This search covered 14 crystals of space group P6/mmm and sought a density of 12.699 g/cm³, within 0.300 g/cm³. Each candidate was calculated individually with r2SCAN+rVV10 using the unnamed code.

The following table contains the mean atomic mass of all candidates, which was known in advance.

```
candidate	mean atomic mass (u)
CdRe3Ge2	136
LaPd5	112
CuC6	19
YZn3C2	52
MgB2	15
NiC6	19
TiB2	23
MoO3	36
LaZn3C2	60
Mn3CdGe2	70
AgC6	26
ScZn3C2	44
ZnC6	20
Co6MoSi6	48
```

For crystals of space group P6/mmm, earlier results indicated that the density was mostly higher when the mean atomic mass was higher. The choice of candidates followed this trend. The search started with NiC6 and obtained 3.788 g/cm³. As the result was too low, CdRe3Ge2 followed, with a higher mean atomic mass of 136 u. It gave 12.746 g/cm³. This crystal was therefore identified as the one sought, and the search ended after two runs.